### Minimum optical phonon frequency across crystals of the Cu3Au type and choice of a crystal with the wanted value

Among 15 crystals of the Cu3Au type, one with a minimum optical phonon frequency of 217 cm⁻¹ to within 5 cm⁻¹ was sought. Candidates were calculated one at a time with PBEsol in GPAW 26.7.0.

Listed below is the volume per atom for each candidate, as known from earlier calculations.

| candidate | volume per atom (Å³) |
|---|---|
| FePd3 | 14.071 |
| Fe3Si | 11.079 |
| Ti3Cu | 15.063 |
| LaSn3 | 26.505 |
| TaIr3 | 14.636 |
| CaPb3 | 28.658 |
| NaIn3 | 24.407 |
| Al3Co | 13.372 |
| Li3Cu | 15.004 |
| LaIn3 | 25.874 |
| CaIn3 | 24.692 |
| CuAg3 | 15.463 |
| GaFe3 | 11.840 |
| Ni3Sb | 12.431 |
| NbZn3 | 14.543 |

Among crystals of the Cu3Au type, a larger volume per atom has mostly gone with a lower minimum optical phonon frequency in earlier results, and the choice of candidates follows this trend.

Calculation starts with Ti3Cu, which gives 150 cm⁻¹.

Since the value is below the target, the next choice is Fe3Si, whose volume per atom is smaller at 11.079 Å³. The result is 214 cm⁻¹.

This matches 217 cm⁻¹ within the tolerance, and the search ends with this crystal.